The goal is a Drude plasma energy of 5.667 eV, within 0.100 eV, and the candidates are 17 crystals of space group R-3m that contain copper. Calculations with PBEsol in VASP are done for one candidate at a time.

The following table gives the volume per atom of the candidates, based on earlier calculations.

| candidate | volume per atom (Å³) |
|---|---|
| AlNiCu2 | 11.950 |
| CoCu3 | 11.084 |
| NiCu2Pt | 12.294 |
| Al3Cu2 | 13.926 |
| InCuSn | 21.040 |
| CoNiCu2 | 10.825 |
| CuPt | 13.403 |
| AlCu | 13.323 |
| CuAgSn | 18.801 |
| Cu3Pt | 12.549 |
| AlCu2Pt | 13.259 |
| NiCu3 | 11.043 |
| NiCu | 10.769 |
| CoCu2Ag | 12.596 |
| AlCoCu2 | 11.989 |
| CuAuSn | 18.716 |
| ZnCu | 12.423 |

Since earlier results for crystals of space group R-3m that contain copper mostly pair a larger volume per atom with a higher Drude plasma energy, the volume per atom of each candidate serves as a guide to its Drude plasma energy. The first candidate is Al3Cu2, and its Drude plasma energy comes out at 7.194 eV. Since the value is too high, the next choice is NiCu, with a smaller volume per atom of 10.769 Å³. The result is 5.435 eV. A linear estimate puts the target at a volume per atom of about 11.185 Å³. Of the remaining crystals, CoCu3 comes closest with 11.084 Å³, and its calculation gives 6.644 eV. That is too high. A candidate with a smaller volume per atom is needed, so CoNiCu2 (10.825 Å³) comes next and gives 5.757 eV. With this result, the search for a crystal near 5.667 eV is complete.